## Searching films with (11-20) faces that contain arsenic for a wanted surface energy

This search covers 8 films with (11-20) faces that contain arsenic. The goal is a surface energy of 0.340 J/m², within 0.008 J/m². Candidates are calculated one at a time with CHGNet 0.3.0 in the chgnet package. Previous calculations provide the mean nearest-neighbour distance for all candidates. They are listed in the following table.

| candidate | crystal structure | film | mean nearest-neighbour distance (Å) |
|---|---|---|---|
| In2SbAs(11-20) | R3m | 6.7 Å | 2.675 |
| NaSn2As2(11-20) | R-3m | 6.1 Å | 2.725 |
| Al3SbAs2(11-20) | P3m1 | 10.3 Å | 2.479 |
| CaCd2As2(11-20) | P-3m1 | 4.5 Å | 2.734 |
| Ga3Sb2As(11-20) | P3m1 | 6.3 Å | 2.544 |
| SrZn2As2(11-20) | P-3m1 | 4.3 Å | 2.607 |
| Al5As3P2(11-20) | R3m | 8.0 Å | 2.384 |
| GaInSbAs(11-20) | R3m | 8.6 Å | 2.571 |

Earlier results for films with (11-20) faces that contain arsenic show a trend. Those with a larger mean nearest-neighbour distance mostly have a lower surface energy. We use this to choose the next candidate. The first candidate is Al5As3P2(11-20). Its surface energy comes out as 0.457 J/m². The last result is too high. We therefore try Ga3Sb2As(11-20), whose mean nearest-neighbour distance of 2.544 Å is larger. This gives 0.234 J/m². Draw a straight line through the last two points. It meets the target at a mean nearest-neighbour distance of about 2.468 Å. We take Al3SbAs2(11-20), with 2.479 Å, which gives 0.363 J/m². The search ends here without a match. Based on the results so far and the rule that guided the search, the wanted crystal should have a mean nearest-neighbour distance between 2.479 Å and 2.544 Å. None of the untried candidates has a mean nearest-neighbour distance in that range. The closest result was that of Al3SbAs2(11-20), with 0.363 J/m². The search took three runs in total.